Finding the biaxial strain in the (11-20) plane that gives GeTe (R3m) a chosen maximum zone-centre phonon frequency without LO shift

Which biaxial strain in the (11-20) plane gives GeTe (R3m) a maximum zone-centre phonon frequency without LO shift of 118.8 cm⁻¹, within 0.5 cm⁻¹? Runs with PBEsol in GPAW 26.7.0 settle it. Runs are possible only at the following settings: -0.8, 0, +0.8 and +1.6 %.

Starting at 0 % gives 122.2 cm⁻¹.

The value is above the target. With one run the direction is unknown, so a second run follows at -0.8 %. It gives 118.7 cm⁻¹.

Close enough to the target. Search finished after two runs.

Between the runs, the target of 118.8 cm⁻¹ lies at about -0.777 %.